Which of 12 crystals that contain boron has an estimated Vickers hardness of 9.38 GPa, within 0.50 GPa? We calculate estimated Vickers hardness for one candidate at a time, at the PBEsol level with the unnamed code.

For each candidate, the volume per atom from earlier calculations is shown below.

| candidate | volume per atom (Å³) |
|---|---|
| B5SbAs3P (R3m) | 13.979 |
| B6SbP5 (P31m) | 12.420 |
| Ga7BN8 (Pm) | 10.541 |
| Ga3InB2P6 (C2) | 17.462 |
| B2PN (Cm) | 8.527 |
| GaB2P3 (P3m1) | 14.136 |
| GaB2SbAs2 (P3m1) | 17.897 |
| Al2Ga3In2BP8 (Pm) | 20.169 |
| GaBP2 (P3m1) | 15.570 |
| GaBP2 (R3m) | 15.627 |
| B3AsPN (P3m1) | 10.359 |
| Ga5BP6 (Cm) | 18.416 |

The choice of candidates relies on a trend from earlier results for crystals that contain boron: a larger volume per atom mostly goes with a lower estimated Vickers hardness. Starting with GaB2P3 yields 13.28 GPa. A larger volume per atom is needed, and GaBP2 (R3m) (15.627 Å³) is calculated next, returning 12.14 GPa. Linear estimation from the latest pair suggests a volume per atom near 19.237 Å³, so Ga5BP6 (18.416 Å³) is next, yielding 9.25 GPa. The result matches the target of 9.38 GPa, so this crystal is the one sought.